Finding the right number of layers for a chosen minimum direct gap in AuBr (P4_2/ncm)

For AuBr (P4_2/ncm), the aim is a minimum direct gap of 1.677 eV, within 0.030 eV. The question is what number of layers gets there, and PBE+D3(BJ) calculations in GPAW 26.7.0 answer it. Here the choice is restricted: a run can be set up at 1, 2, 3 and 5 layers, but nowhere else.

To begin with, a calculation at 5 layers yields 1.599 eV.
With the first run at a limit of the range and its value too low, the remaining candidates all lie on one side. Trying 3 layers next gives 1.695 eV.
This lands close enough to the target of 1.677 eV, and the search stops there.